### Picking a crystal with a given estimated Vickers hardness from crystals that contain aluminium

We are looking for a crystal among 9 crystals that contain aluminium with an estimated Vickers hardness of 8.95 GPa, give or take 0.09 GPa. Each candidate is calculated in turn with PBEsol in the unnamed plane-wave code. For each candidate, the bulk modulus is already known from earlier calculations:

<table>
<tr><th>candidate</th><th>bulk modulus (GPa)</th></tr>
<tr><td>Al2Ga4AsP5 (Pmm2)</td><td>82.94</td></tr>
<tr><td>AlInP2 (P3m1)</td><td>75.72</td></tr>
<tr><td>Al3As2P (P3m1)</td><td>76.82</td></tr>
<tr><td>AlInP2 (I-42d)</td><td>76.80</td></tr>
<tr><td>GaAlSb2 (P3m1)</td><td>52.70</td></tr>
<tr><td>AlGaPN (R3m)</td><td>115.97</td></tr>
<tr><td>AlGa2In2P5 (Cm)</td><td>77.14</td></tr>
<tr><td>AlGaIn2As3P (Cm)</td><td>65.53</td></tr>
<tr><td>Al6SbAs4P (P3m1)</td><td>69.96</td></tr>
</table>

Among crystals that contain aluminium, a higher bulk modulus has mostly gone together with a higher estimated Vickers hardness in earlier results, which helps guide the choice here.

Our first calculation is for AlInP2 (P3m1). The result is 5.58 GPa. Since that falls short, we go for a higher bulk modulus. AlGaPN, with a bulk modulus of 115.97 GPa, gives 8.93 GPa. The result falls inside the tolerance, so this crystal is the one we were after.